## Finding the pressure that brings TiNiSi4 (Amm2) to a chosen lattice parameter c

We look for the pressure that brings the lattice parameter c of TiNiSi4 (Amm2) to 12.42 Å, within 0.02 Å, using PBE calculations in VASP. Each candidate setting must come from this list: 0, 2, 4 and 8 GPa.

The search opens at 0 GPa with a result of 12.64 Å. The value so far is too high. Since pressure usually shortens the lattice parameters, the next run moves to 4 GPa, which gives 12.42 Å. That meets the target of 12.42 Å within the tolerance, so no further runs are needed.